Problem: which of 12 crystals of three elements has a density of 7.476 g/cm³, within 0.200 g/cm³? The density is calculated with PBE+D3(BJ) in VASP, one candidate at a time.

Known in advance is the mean atomic mass of every candidate:

```
candidate,structure,mean atomic mass (u)
MoAsI,Pnma,99.3
SrHBr,P4/nmm,56.2
Sn5SeS9,P3m1,64.1
Ga5Te3S2,I4/mmm,79.6
HfSn3S8,P2/m,65.9
SnSeS,Cm,76.6
W2TeSe3,C2/m,122.0
ZrHfCl8,P-1,55.3
CsTlBr3,cubic perovskite,115.4
WTeS,P3m1,114.5
NaH2N,P4_2/ncm,9.8
MoTeSe,P2_1/m,100.8
```

To choose the next candidate, use the trend seen earlier for crystals of three elements: those with a higher mean atomic mass mostly have a higher density.

Candidate one, Ga5Te3S2, has a density of 5.923 g/cm³. To bring the value up, MoTeSe is taken next, since its mean atomic mass is higher (100.8 u). The result is 7.419 g/cm³. Since this result meets the target within the tolerance, this crystal is the answer.